Looking for the biaxial strain in the (010) plane that puts the mean nearest-neighbour distance of Zr2SiGeO8 (Pmmm) at 1.9087 Å to within 0.0009 Å, using PET-MAD-S 1.6+D3(BJ) calculations in UPET 0.3.1. The available settings are limited to -1.5, -1, -0.5 and 0 %, and the answer must be sought among these.

At 0 % the first run comes out at 1.9147 Å.

The value so far is too high. Since stretching a crystal usually moves its atoms apart, the next run uses -0.5 %, which gives 1.9088 Å.

That is within the tolerance, so the search stops here after two runs.